## Tuning the volume per atom of IrSn (NiAs type) by strain along [1-100] under uniaxial stress

The aim is the strain along [1-100] under uniaxial stress that brings the volume per atom of IrSn (NiAs type) to 20.091 Å³ within 0.010 Å³. The calculations use PET-OMat-S in UPET. Calculations are available only at 0, +1.5, +3 and +4.5 %.

The first run, at 0 %, gives 19.911 Å³. It is known that stretching a crystal usually gives it more volume. As the result was too low, the search moved to +3 % and obtained 20.053 Å³. From the last two runs, a linear estimate puts the target at about +3.8 %. The closest available setting is +4.5 %, which gives 20.116 Å³. The target of 20.091 Å³ lies between the results for +3 % and +4.5 %, which are neighbouring settings, but neither is within the tolerance. The closer one is +4.5 %, with 20.116 Å³. Linear interpolation between the two reaches the target at about +3.9 %.